Which of 8 films with (11-20) faces has a surface energy of 0.761 J/m², within 0.020 J/m²? To find out, we calculate the surface energy with PET-MAD-S 1.6 in UPET, one candidate at a time.

We begin with what earlier calculations tell us: the mean nearest-neighbour distance of every candidate, shown in the table below.

| candidate | crystal structure | film | mean nearest-neighbour distance (Å) |
|---|---|---|---|
| Al2GaSb3(11-20) | P3m1 | 8.8 Å | 2.650 |
| Cd2NF(11-20) | R-3m | 6.9 Å | 2.247 |
| AlAs(11-20) | wurtzite | 16.0 Å | 2.438 |
| CaZn2As2(11-20) | P-3m1 | 6.3 Å | 2.557 |
| HgCdTe2(11-20) | P3m1 | 11.5 Å | 2.801 |
| Ba2AuPtAs2(11-20) | P-6m2 | 6.6 Å | 2.745 |
| PdPtTe2(11-20) | R3m | 6.0 Å | 2.598 |
| ZnCdSe2(11-20) | P3m1 | 6.2 Å | 2.457 |

For films with (11-20) faces, earlier results show that the mean nearest-neighbour distance and the surface energy mostly move in opposite directions, so that a larger mean nearest-neighbour distance goes with a lower surface energy. We used this trend to pick the next candidate.

The first candidate is HgCdTe2(11-20), and its surface energy comes out as 0.211 J/m². That lies below the target, so we move to AlAs(11-20), which has a smaller mean nearest-neighbour distance of 2.438 Å. The calculation gives 0.764 J/m². This crystal is therefore the one we set out to find, with 0.761 J/m² as the target, and no further candidates needed checking.